**Controlling the volume per atom of Si3GeO8 (C2/m) by share of Si replaced by Hf**

For Si3GeO8 (C2/m), we seek the share of Si replaced by Hf at which the volume per atom comes to 10.75 Å³ within 0.20 Å³, using SevenNet-0 calculations in SevenNet 0.13.0. Calculations are available only at 0, 33.3, 66.7 and 100 %, so the answer must be chosen from these settings.

In the first run, at 33.3 %, the value obtained is 9.52 Å³. The value is too low so far, and the direction of change is not yet known, so 66.7 % is tried next. The result is 10.66 Å³. The target of 10.75 Å³ is thereby reached within the tolerance, after two runs in total.